# Finding the strain along [100] under uniaxial stress that gives NbW3Se8 (Pmm2) the wanted volume per atom

Here we search for the strain along [100] under uniaxial stress that gives NbW3Se8 (Pmm2) a volume per atom of 20.41 Å³, within 0.02 Å³. Each run is a calculation with r2SCAN+D3(BJ) in VASP. One practical point before we go on: calculations can be done only at -3, -2, -1 and 0 %.

The calculation at 0 % comes first and gives 20.83 Å³.
Our result is too high, so we need to move the setting. We know that stretching a crystal usually gives it more volume. That points us to −1 %, which gives 20.70 Å³.
With a straight line through the two latest results, we expect the target near −3.2 %. The nearest setting we have is −3 %, and there we get 20.42 Å³.
We have hit the target of 20.41 Å³ closely enough, so no more runs are needed. In total the search took three runs.